## Reaching a target lattice parameter a in Ge (P6_3/mmc) by varying the pressure

Goal: a lattice parameter a of 3.97 Å for Ge (P6_3/mmc), within 0.01 Å, by choosing the pressure. Method: AM05, run in VASP. Only the settings 0, 1.5, 3 and 4.5 GPa are open to us.

The starting point is 0 GPa. There the value is 4.02 Å. At this point the value is too high. A known fact helps here: pressure usually shortens the lattice parameters. It points the search toward 3 GPa. The value for 3 GPa is 3.97 Å. This falls within the tolerance. No further runs are needed.